## Finding the biaxial strain in its plane at which CdMoSeO6 (single layer) attains a chosen ionisation energy

At what biaxial strain in its plane does CdMoSeO6 (single layer) reach an ionisation energy of 8.449 eV, within 0.004 eV? I addressed this with a series of PBEsol calculations in Quantum ESPRESSO 7.5. Calculations can be carried out only at the following settings: -3, -1.5, 0, +1.5 and +3 %.

I started the search at 0 %, which gave 8.466 eV.
The result is too high, but one point cannot show the direction of change, so I added a run at −1.5 %. This gave 8.495 eV.
From a linear estimate through the last two points, the target should lie at roughly +0.9 %. I chose +1.5 % as the nearest available setting, which gave 8.448 eV.
The result agrees with the target within the tolerance, and the search was complete after three runs.